Among 12 sheets that contain platinum, we search for one whose band gap equals 0.62 eV to within 0.07 eV. Each candidate is calculated in turn with r2SCAN+D3(BJ) in VASP. Earlier calculations give the mean nearest-neighbour distance of each candidate, as listed in the following table.

| candidate | form | mean nearest-neighbour distance (Å) |
|---|---|---|
| ZrPtSn2Se8 | 2 layers | 2.58 |
| Zr2PtSnS8 | 2 layers | 2.47 |
| PtSnS4 | 2 layers | 2.42 |
| HfPtS4 | 2 layers | 2.42 |
| TaPtTe2Se2 | single layer | 2.59 |
| PtO2 | 3 layers | 2.03 |
| PdPtTeS | 2 layers | 2.47 |
| PtTe | 2 layers | 2.60 |
| ZrPtSe2S2 | 4 layers | 2.48 |
| TaPtTe5 | 2 layers | 2.72 |
| PtSn2S6 | 2 layers | 2.46 |
| HfPt3Se5S3 | single layer | 2.46 |

The choice of candidates is guided by earlier results for sheets that contain platinum, in which a larger mean nearest-neighbour distance usually came with a smaller band gap.

The first candidate is HfPtS4, and its band gap comes out as 1.16 eV. Being above the target, this result leads us to ZrPtSn2Se8, which has a larger mean nearest-neighbour distance of 2.58 Å. The calculation returns 0.66 eV. That crystal meets the target within the tolerance, so the search concludes here, having taken two runs.